Adjusting the share of I replaced by Br to obtain a chosen mean nearest-neighbour distance for Cs4ZrHfI12 (R-3m)

At which share of I replaced by Br does the mean nearest-neighbour distance of Cs4ZrHfI12 (R-3m) come to 3.013 Å, within 0.010 Å? This question is answered here with PET-OMat-S+D3(BJ) calculations in UPET 0.3.1. Only the settings 0, 33.3, 41.7, 91.7 and 100 % were available for the runs.

The first run, at 0 %, gives 3.134 Å.

Run one used an end setting and came out too high. That leaves settings on one side only. Next is 33.3 %, which gives 3.035 Å.

The last two runs give a straight line that meets the target at roughly 40.7 %, and the run at the closest available setting, 41.7 %, gives 3.008 Å.

This is close enough to the target of 3.013 Å, so the search ended after three runs.